For BaSn2PbO6 (P4/mmm), the pressure giving a minimum direct gap of 2.916 eV, within 0.060 eV, was sought. The runs used TPSS in VASP 6.6.1. All crystals were taken in structures that had already been relaxed with PBEsol. Runs were available for 0, 5, 10 and 15 GPa, and only for these.

The search began at 0 GPa, which gave 2.144 eV. The first run used a setting at one end of the range and gave a value that was too low. The search therefore moved to the only side left and tried 10 GPa, which gave 2.917 eV. The result lay within the tolerance of the target, so no further runs were made.